The task is to find the biaxial strain in the (001) plane at which TiW2Si5Ge (I4mm) has a density of 8.288 g/cm³, within 0.020 g/cm³. I use PET-MAD-S 1.6 in UPET 0.3.1 for the calculations. You can choose among 0, +1, +2 and +3 %, since these are the settings at which runs can be done.

The first calculation is at 0 %. It gives 8.431 g/cm³. With the value too high, I look at what we know: stretching a crystal usually lowers its density. This points me to +1 %, and that run gives 8.299 g/cm³. That is close enough to 8.288 g/cm³, and the search ends.